For GeSnSb4Te8 (single layer), the question was at which share of Te replaced by Se its lattice parameter b would equal 6.96 Å, to within 0.02 Å. Runs with PBEsol in GPAW 26.7.0 were made to answer it. Runs were possible at 0, 25, 50, 75 and 100 % and at no intermediate or further settings.

The first run, at 0 %, gave 7.37 Å.

At the outermost setting the value was too high. This left the settings on one side only, and of these 25 % was taken next. It gave 7.27 Å.

The last step had gone the right way but not far enough, so the next run was made further on, at 50 %. It gave 7.15 Å.

A straight line through the last two runs reached the target at about 90 %. The nearest available setting was 100 %, which gave 6.97 Å.

The result lay within the tolerance of the target, so the search for 6.96 Å was complete after four runs.